Which of the crystals that contain gallium has the wanted effective electron mass

Which of 12 crystals that contain gallium has an effective electron mass of 0.385 mₑ, within 0.009 mₑ? The effective electron mass is calculated with r2SCAN in the unnamed code, one candidate at a time. We begin from earlier calculations, which give the following minimum direct gap for the candidates.

| candidate | minimum direct gap (eV) |
|---|---|
| AlGa2InO6 (R3) | 3.520 |
| AlGaHgSe4 (I-4) | 1.790 |
| AlGaInP3 (P6_3mc) | 1.462 |
| ZnGaTlO4 (R3m) | 0.865 |
| Ga4SbAsP2 (Amm2) | 0.455 |
| GaAgSnS4 (I-4) | 1.952 |
| Sc3Ga2N5 (I4/mmm) | 0.843 |
| Ga3In2P5 (R3m) | 1.208 |
| Ga6AsN5 (P31m) | 1.440 |
| LuAlGa2O6 (R3) | 4.410 |
| Al2Ga4AsP5 (Pmm2) | 1.884 |
| GaInF6 (R-3) | 5.595 |

The choice is guided by earlier results for crystals that contain gallium, in which a larger minimum direct gap mostly comes with a larger effective electron mass. The first candidate is AlGaInP3, with an effective electron mass of 0.323 mₑ. Since the value is too low, we choose Al2Ga4AsP5, whose minimum direct gap is larger, at 1.884 eV. Its result is 0.381 mₑ. The search is therefore complete after two runs, and this crystal is the answer.